**Crystals that contain silicon: identification of a crystal with a specified band gap**

Which of 10 crystals that contain silicon has a band gap of 6.275 eV, within 0.200 eV? The band gap is calculated with HSE06@PBE in GPAW, one candidate at a time. Relaxation of the structures had been done with PBEsol in advance. The mean atomic mass, already known, is listed for each candidate:

| candidate | structure | mean atomic mass (u) |
|---|---|---|
| KAlSiO4 | P31c | 22.59 |
| Si5Ge3 | Amm2 | 44.79 |
| Si2Ge | P-3m1 | 42.93 |
| HfSiO4 | P2 | 45.10 |
| SiGeSnO6 | P2 | 35.05 |
| Si2Ge3Sn | Cc | 65.46 |
| SiGe3Sn2N8 | Pm | 42.53 |
| SiCO4 | P2_1 | 17.35 |
| HfSi5N8 | I-4 | 30.78 |
| Zn4SiS6 | Cc | 43.81 |

Earlier results for crystals that contain silicon show that those with a higher mean atomic mass mostly have a smaller band gap. This trend, which holds for crystals that contain silicon, was used to guide the choice. The search begins with SiCO4, which gives 8.473 eV. Above target, hence a candidate with a higher mean atomic mass: KAlSiO4 (mean atomic mass 22.59 u) gives 6.322 eV. With this result the search ends, since this crystal is the one being looked for.